We sought the biaxial strain in the (001) plane at which the minimum direct gap of LiInO2 (I4_1/amd) reaches 2.328 eV, within 0.009 eV, using PBE+D3 calculations in SIESTA 5.4.2. Runs can be carried out only at -1, 0, +1 and +2 %, with no intermediate settings.

The first run, at 0 %, gives 2.304 eV. This falls below the target, so a second run at -1 % was needed to see which way to proceed, and it gives 2.329 eV. Since this is within the tolerance, the search is complete after two runs. By interpolating between the calculated points, we estimate that exactly 2.328 eV is reached near -0.96 %.